The density of crystals of space group Pm: a search for a target value

Our goal is a density of 5.406 g/cm³, within 0.300 g/cm³, and the candidates are 12 crystals of space group Pm. Each is calculated separately with revPBE using SIESTA 5.4.2.

The mean atomic mass is already known for every candidate, and the table below lists it.

| candidate | mean atomic mass (u) |
|---|---|
| NiIr3Si4 | 93.46 |
| ZrV3Si2Ge2 | 55.69 |
| PdPt3Si3Ge | 106.07 |
| Ir4Si3Ge | 115.72 |
| Ni2PdPtSi4 | 66.40 |
| ZrTi2NiSi4 | 44.75 |
| ZrTi3Si2Ge2 | 54.53 |
| BeCd2HgS4 | 70.33 |
| ZrTi2PdSi4 | 50.71 |
| Ni3PdSi3Ge | 54.92 |
| Ni3PdSi4 | 49.35 |
| ZrSi4GeN8 | 27.73 |

Earlier results for crystals of space group Pm show that those with a higher mean atomic mass mostly have a higher density as well. This trend guides the choice of which candidate to try next.

For the first candidate, ZrV3Si2Ge2, the density is found to be 5.953 g/cm³. Because the last value is too high, the next candidate should have a lower mean atomic mass. ZrTi2PdSi4, at 50.71 u, is chosen and yields 5.177 g/cm³. This is within the tolerance around the target of 5.406 g/cm³, so the crystal sought has been found.